Finding the share of Te replaced by S that sets the density of Ge3Sn2Te3Se2 (Cm)

Which share of Te replaced by S brings the density of Ge3Sn2Te3Se2 (Cm) to 5.54 g/cm³? We accept results within 0.05 g/cm³. Each run is done with GPAW at the PBEsol level. The list of possible settings is fixed: 0, 33.3, 66.7 and 100 %. Runs at other settings are not possible.

The first run, at 0 %, gives 6.25 g/cm³. Run one sat at the edge of the available settings. The value it gave was too high. So the search can only move one way from here. Next up is 66.7 %, which gives 5.52 g/cm³. That is within the tolerance of the target. The search ends here. Interpolated between the runs, the setting for exactly 5.54 g/cm³ is about 64.9 %.